# Finding the biaxial strain in the (001) plane for a set strain normal to the plane in NbWMo2 (P2/m)

This entry finds the biaxial strain in the (001) plane at which the strain normal to the plane of NbWMo2 (P2/m) reaches 2.1 %, within 0.2 %. Calculations with revTPSS in VASP 6.6.1 supply each value. Runs are possible at -2, -1, +1 and +2 % only.

The first run, at -1 %, gives 1.0 %.

The current value is too low. It is known that a crystal that is stretched in a plane usually gets thinner across it. This points the search to -2 %, and the run there gives 2.0 %. The value falls within the tolerance of the target, which ends the search.